Which of 13 films with (010) faces reaches an ionisation energy of 8.320 eV within 0.100 eV? We answer this by calculating each candidate in turn with HSE06@PBE in GPAW 26.7.0. Before these calculations, we relax the crystal structures with r2SCAN.

Each candidate already has a calculated band gap, shown in the table.

| candidate | crystal structure | film | band gap (eV) |
|---|---|---|---|
| InAgS2(010) | Pna2_1 | 8.2 Å | 2.322 |
| ZnCdTe2(010) | Cm | 8.8 Å | 2.293 |
| SnSiO4(010) | Cmmm | 9.7 Å | 3.195 |
| AlGaInP3(010) | Cm | 5.9 Å | 1.307 |
| PbSO3(010) | P2_1/m | 5.4 Å | 4.435 |
| Ga3InAs2P2(010) | Cm | 6.0 Å | 1.017 |
| GaIn3P4(010) | Cm | 8.1 Å | 2.245 |
| PbSnS2(010) | Amm2 | 10.3 Å | 1.527 |
| AlGa4As5(010) | Cm | 6.0 Å | 0.943 |
| Cd3SeS2(010) | Imm2 | 12.6 Å | 2.068 |
| Cd3Te2Se(010) | Imm2 | 13.5 Å | 1.734 |
| AlGaO3(010) | Cc | 5.6 Å | 4.926 |
| Ba3P4(010) | Fdd2 | 4.6 Å | 1.616 |

Among films with (010) faces, a larger band gap mostly goes with a higher ionisation energy, according to earlier results. The search uses this to pick the next candidate.

For Ba3P4(010), the first candidate, we obtain an ionisation energy of 3.098 eV. The result falls short of the target. We therefore pick PbSO3(010), whose band gap is larger at 4.435 eV, and obtain 6.929 eV. Too low. The next candidate, AlGaO3(010), has a larger band gap (4.926 eV) and yields 8.414 eV. This crystal meets 8.320 eV, and the search concludes.